Determination of the biaxial strain in the (0001) plane at which MgZnSeS (P3m1) attains a prescribed density

The aim is to find the biaxial strain in the (0001) plane that brings the density of MgZnSeS (P3m1) to 3.751 g/cm³, within 0.010 g/cm³. This is done by a sequence of calculations with PET-OMAD-S in UPET 0.3.1. The settings open to calculation are restricted to -1.5, 0, +1.5 and +3 %.

The search is begun at 0 %, where 3.711 g/cm³ is obtained.

The value obtained so far is too low. Since stretching a crystal usually lowers its density, the next run is made at -1.5 %, which gives 3.785 g/cm³.

No setting meets the tolerance. The settings -1.5 % and 0 % are neighbours, and their results enclose the target of 3.751 g/cm³ without either coming close enough. Of the two, -1.5 % comes closest, giving 3.785 g/cm³. Interpolating linearly between them, the target would be reached at about -0.8 %.